The aim was to identify the pressure at which Si4Ge2SnC3 (R3m) has a density of 4.465 g/cm³, within 0.009 g/cm³. To this end, PBE calculations were carried out with CP2K. No runs are possible at settings other than 0, 1.5, 3 and 4.5 GPa.

At 0 GPa, a value of 4.342 g/cm³ was obtained. The value obtained so far was too low. Since pressure raises the density, the search moved to 1.5 GPa, which gave 4.405 g/cm³. A linear estimate from the previous two runs suggests 2.9 GPa. Accordingly, 3 GPa was chosen as the nearest available setting, yielding 4.465 g/cm³. The deviation from the target of 4.465 g/cm³ is smaller than the tolerance, and the search was stopped at this point.